# Which of the crystals that contain sulfur comes closest to the wanted transverse speed of sound

This search runs through 10 crystals that contain sulfur to find a transverse speed of sound of 2.147 km/s, allowing 0.050 km/s. Calculations with MACE-MPA-0 in MACE are done for one crystal at a time.

The candidates and their known mean atomic masses are listed here.

```
candidate	mean atomic mass (u)
Lu3Sb2S (P-3m1)	133.4
KNbSO2 (P4mm)	39.2
Li2ScAsS4 (C2/m)	32.7
GaInS3 (P6_3/mmc)	56.1
Zn2GaAgS4 (Aem2)	54.6
TaSO (Cmmm)	76.3
GaCd2AgSe2S2 (Fmm2)	78.1
CdHgTeS (R3m)	118.2
AlIn3S6 (R3)	56.4
Na2LaLuS4 (C2/m)	61.0
```

For crystals that contain sulfur, earlier results indicate that the transverse speed of sound is mostly lower where the mean atomic mass is higher. This serves as a guide.

1. Na2LaLuS4 is calculated first and gives a transverse speed of sound of 2.348 km/s.
2. A value above the target calls for a higher mean atomic mass. The choice is TaSO, whose mean atomic mass is 76.3 u, and its result is 3.033 km/s.
3. The rule of thumb fails for TaSO, whose result moved away from the target. The mean atomic mass is therefore only a partial guide, and the search continues. Since the value is too high, the search moves to a higher mean atomic mass. Lu3Sb2S, with 133.4 u, gives 2.145 km/s.

This crystal is the one sought, and the search ends.